Calculations with r2SCAN in the unnamed plane-wave code are used to find the biaxial strain in the (001) plane at which the maximum zone-centre phonon frequency without LO shift of RuO2 (rutile) comes to 710 cm⁻¹, within 3 cm⁻¹. The choice of setting is confined to -2.25, -1.5, -0.75 and 0 %, as runs cannot be performed anywhere else.

A first run was made at -0.75 %, giving 730 cm⁻¹.

The result is too high. Since one run does not show which way to go, a second run was made at -1.5 %, giving 750 cm⁻¹.

Drawing a straight line through the last two results gives about 0.00 % for the target. At 0 %, the nearest setting available, 711 cm⁻¹ was found.

The value is accepted, since it falls within the tolerance of the target. The search ends after three runs.